We want to know at which biaxial strain in the (0001) plane the volume per atom of Zr3Hf2TiN6 (P3m1) reaches 11.109 Å³, within 0.020 Å³. We answer this with PET-OMAD-S calculations in UPET. Runs are available at -3.6, -2.4, -1.2 and 0 % and at no other settings.

The first run, at 0 %, gives 11.248 Å³.

The value obtained so far is too high. Since stretching a crystal usually gives it more volume, the next run uses -1.2 %, which gives 11.112 Å³.

That is within the tolerance, and the search stops here, after two runs in total.